## Screening crystals that contain aluminium for a target minimum direct gap

We screen 15 crystals that contain aluminium for a minimum direct gap of 0.555 eV, within 0.100 eV, calculating one candidate after another with SCAN in VASP 6.6.1.

The table lists the volume per atom of the candidates, taken from earlier calculations.

```
candidate           volume per atom (Å³)
SrZrAl2O6 (R32)                    10.17
GaAl3N4 (P-4m2)                    10.62
LaTiAlSnO6 (F-43m)                 11.35
GaAlN2 (P3m1)                      10.88
AlGa2In3As6 (P31m)                 25.47
ZrAl2PbO6 (R32)                    10.35
ScAl6GaN8 (C2/m)                    8.81
YAlN2 (R-3m)                       11.37
AlGaInP3 (P3m1)                    21.96
LuScAl2O6 (P2_1/c)                 11.02
AlBN2 (P-4m2)                       8.03
GaAlAs2 (R3m)                      22.74
AlBN2 (P3m1)                        8.18
AlGaIn2N4 (I-4)                    12.98
CaZrAl2O6 (R32)                     9.77
```

Among crystals that contain aluminium, a larger volume per atom has mostly gone with a smaller minimum direct gap in earlier results. The search uses this as a guide.

The search begins with YAlN2, at 2.514 eV. Too high, so we move to a larger volume per atom: AlGaInP3, with 21.96 Å³, gives 1.454 eV. The result is too high. Next is AlGa2In3As6, whose volume per atom is larger (25.47 Å³), giving 0.242 eV. A straight line through the last two results puts the target at a volume per atom of about 24.56 Å³. Of those left, GaAlAs2 comes nearest (22.74 Å³) and gives 1.152 eV. No untried candidate has a volume per atom between 22.74 Å³ and 25.47 Å³, the interval that the results and the search rule give for a target of 0.555 eV. The search therefore stops here. The nearest value was 0.242 eV, for AlGa2In3As6.